At which pressure does the lattice parameter a of NaH (rock salt) come to 4.523 Å, within 0.020 Å? The search answers this with PBEsol calculations in GPAW 26.7.0. Calculations are available only at 0, 3, 6 and 12 GPa.

At 0 GPa, the first run gives 4.778 Å.
A result that is too high calls for a change of setting. The change is chosen because pressure usually shortens the lattice parameters. 6 GPa is taken next. It yields 4.509 Å.
This is within the tolerance. The search ends here.